### A search among crystals of space group C2/m for a prescribed band gap

The task is to identify which of 10 crystals of space group C2/m has a band gap of 4.007 eV, within 0.200 eV. The band gap is calculated with WC in SIESTA 5.4.2, one candidate at a time. The candidates are listed below together with their mean atomic mass, which is known beforehand.

```json
[
  {"candidate": "Ta3Nb2C5", "mean atomic mass (u)": 78.87},
  {"candidate": "CaZnAg", "mean atomic mass (u)": 71.11},
  {"candidate": "Sc2O3", "mean atomic mass (u)": 27.58},
  {"candidate": "ZrHf4O10", "mean atomic mass (u)": 64.34},
  {"candidate": "ScAlN2", "mean atomic mass (u)": 24.99},
  {"candidate": "Sr2MgB2O6", "mean atomic mass (u)": 28.83},
  {"candidate": "ZrHfCN", "mean atomic mass (u)": 73.93},
  {"candidate": "Cu5Pt", "mean atomic mass (u)": 85.47},
  {"candidate": "Hf3VO8", "mean atomic mass (u)": 59.53},
  {"candidate": "La2ScAlO6", "mean atomic mass (u)": 44.58}
]
```

The choice of candidates is guided by earlier results for crystals of space group C2/m, in which a higher mean atomic mass mostly accompanies a smaller band gap.

Starting with ZrHfCN, one obtains a band gap of 0.000 eV. The value is below the target. A lower mean atomic mass is therefore sought, and Sr2MgB2O6 (28.83 u) is calculated next, giving 4.664 eV. This is too high, so a crystal with a higher mean atomic mass is taken next. The choice is La2ScAlO6, with a mean atomic mass of 44.58 u, and it gives 3.903 eV. The search among the crystals is therefore complete, with this crystal meeting the target of 4.007 eV.